The aim is to find, among 12 crystals that contain oxygen, one with a shear modulus of 120.0 GPa ± 3.0 GPa. Candidates are calculated one by one with SevenNet-l3i5 in SevenNet. The formation energy of each candidate is known from earlier calculations:

```
candidate,structure,formation energy (eV/atom)
TiAl2PbO6,P-3m1,-2.356
Sc4SeS2O3,C2,-2.459
Na2TaNbO6,C2,-2.496
Na8NbGaO8,C2/m,-1.553
La2ScAlO6,R3,-3.188
Zn4CdSnO6,Cm,-1.241
LaYAl2O6,Fm-3m,-3.244
Sr2PtSO6,C2/m,-1.600
TlCu3O2,R-3m,-0.474
Li8GeO6,R-3,-1.859
Mg8ZnCdO10,R-3m,-2.376
GaInCu2O4,P-3m1,-1.196
```

For crystals that contain oxygen, a higher formation energy mostly goes with a lower shear modulus. The choice of candidate follows this. First candidate: TiAl2PbO6. Result: 51.0 GPa. To bring the value up, a crystal with a lower formation energy is chosen. This is LaYAl2O6 (-3.244 eV/atom), which gives 119.6 GPa. This is the crystal sought. The search ends after two runs.